This section searches for the strain along [100] under uniaxial stress that brings the maximum zone-centre phonon frequency without LO shift of AlInAs2 (P-4m2) to 342.6 cm⁻¹, within 0.5 cm⁻¹. All runs use PBEsol in VASP. Our runs are limited to the settings -1.6, -0.8, 0, +0.8 and +1.6 %.

At 0 %, our first run yields 344.7 cm⁻¹. This is too high, and one run does not show which way to move, so we make a second run at -0.8 %. It gives 347.1 cm⁻¹. The last two runs suggest, by a straight line, that the target lies at about +0.70 %. We therefore run at +0.8 %, the closest available choice, and get 342.3 cm⁻¹. Since the value is within the tolerance, the search ends.

To keep track of the steps, the table below sets out every run in the order in which it happens.

```
strain (%)  max. phonon at Γ, no LO shift (cm⁻¹)
0                                          344.7
-0.8                                       347.1
0.8                                        342.3
```